### Dependence of the volume per atom of LaLuAl2O6 (I-42m) on biaxial strain in the (001) plane

The task is to locate the biaxial strain in the (001) plane for which the volume per atom of LaLuAl2O6 (I-42m) equals 10.49 Å³, with a tolerance of 0.02 Å³. All runs use PET-OMat-S in UPET 0.3.1. Because the runs were restricted to -1.5, -0.75, 0, +0.75 and +1.5 %, intermediate settings are not considered here.

For the first run, at 0 %, the value obtained is 10.59 Å³. As the result is too high and stretching a crystal usually gives it more volume, the search moves to -1.5 %. That run gives 10.39 Å³.

A linear estimate based on the last two results gives about -0.75 %. At -0.75 %, the nearest available setting, the value is 10.49 Å³. Since the target of 10.49 Å³ is met within the tolerance, the search stops here.

The runs described above are listed below in the order in which they were carried out.

```json
[
  {"strain (%)": 0, "volume per atom (Å³)": 10.59},
  {"strain (%)": -1.5, "volume per atom (Å³)": 10.39},
  {"strain (%)": -0.75, "volume per atom (Å³)": 10.49}
]
```